Choice of the biaxial strain in the (0001) plane for a prescribed mean nearest-neighbour distance of Na2MgSn (P6_3/mmc)

Calculations with PET-OMat-S (UPET) are used to find the biaxial strain in the (0001) plane that brings the mean nearest-neighbour distance of Na2MgSn (P6_3/mmc) to 3.09 Å, within 0.01 Å. Calculations are available only at the following settings: -3, -1.5, 0, +1.5 and +3 %.

Starting at 0 %, the calculation returns 3.13 Å. The current value is too high. Since stretching a crystal usually moves its atoms apart, the next run uses -3 % and gives 3.05 Å.

A straight line through the last two runs reaches the target at about -1.5 %. The nearest available setting, -1.5 %, gives 3.09 Å. With this result inside the tolerance, the search concludes after three runs.